The question is at which strain along [100] under uniaxial stress the mean nearest-neighbour distance of AlBP2 (P-4m2) reaches 2.1129 Å, within 0.0010 Å. Calculations with PBEsol in VASP 6.6.1 answer it. Calculations are available only at -2, -1, 0, +1 and +2 %, so the answer must be chosen from these settings.

Starting at 0 % gives 2.1105 Å. Because stretching a crystal usually moves its atoms apart, a value that is too low calls for a move to +2 %. That setting gives 2.1163 Å. A straight line through the two latest results gives about +0.8 % for the target. The nearest available setting, +1 %, yields 2.1135 Å. This agrees with the target of 2.1129 Å within the tolerance, so the search ends after three runs.